The following runs, performed with PBE in the unnamed code, seek the biaxial strain in the (0001) plane that brings the density of Ge (R-3) to 5.46 g/cm³, with a tolerance of 0.01 g/cm³. Calculations are available only at the following settings: 0, +0.8, +1.6 and +2.4 %.

The initial setting is +0.8 %, and the corresponding result is 5.52 g/cm³. So far the result is too high. It is known that stretching a crystal usually lowers its density. The search therefore moves to +2.4 %, which yields 5.40 g/cm³. A straight line through the last two runs reaches the target at about +1.60 %. The nearest available setting is +1.6 %, which gives 5.46 g/cm³. The deviation from the target is within the tolerance, and the search stops here.